Problem: at which pressure does the lattice parameter a of CdGeO3 (R-3c) reach 5.141 Å, within 0.006 Å? I answer this with PET-OMAD-S calculations in UPET 0.3.1. I can only carry out calculations at 0, 5, 10 and 20 GPa and at no other setting.

I start at 5 GPa, which gives 5.234 Å. 10 GPa is the next setting I try, because the value is too high and pressure usually shortens the lattice parameters. It yields 5.201 Å.

I draw a straight line through the last two results. It meets the target near 19.1 GPa, so I run at 20 GPa, the closest setting, and get 5.144 Å. That is close enough to the target of 5.141 Å, and I stop.